**Selection from crystals with the half-Heusler structure for a given Debye temperature**

Search among 12 crystals with the half-Heusler structure for a Debye temperature of 158.31 K within 4.00 K, calculating one candidate at a time with PET-OMAD-S in UPET. The table gives the mean nearest-neighbour distance of each candidate, taken from earlier calculations.

| candidate | mean nearest-neighbour distance (Å) |
|---|---|
| HfInAu | 2.766 |
| MgPtSb | 2.717 |
| NiSiGe | 2.395 |
| TaRuSb | 2.652 |
| MgAgBi | 2.873 |
| LiCdAs | 2.700 |
| HfNiSn | 2.617 |
| NbFeBi | 2.601 |
| ZrPdGe | 2.638 |
| TiIrSb | 2.650 |
| MgNiAs | 2.480 |
| HfIrSb | 2.716 |

In earlier results for crystals with the half-Heusler structure, the Debye temperature is mostly lower when the mean nearest-neighbour distance is larger. This is used to pick candidates.

Beginning with TaRuSb, the result is 279.09 K. This is too high, so a crystal with a larger mean nearest-neighbour distance is taken next: MgAgBi, whose mean nearest-neighbour distance is 2.873 Å. It gives 158.10 K. It is within tolerance, so this is the crystal sought.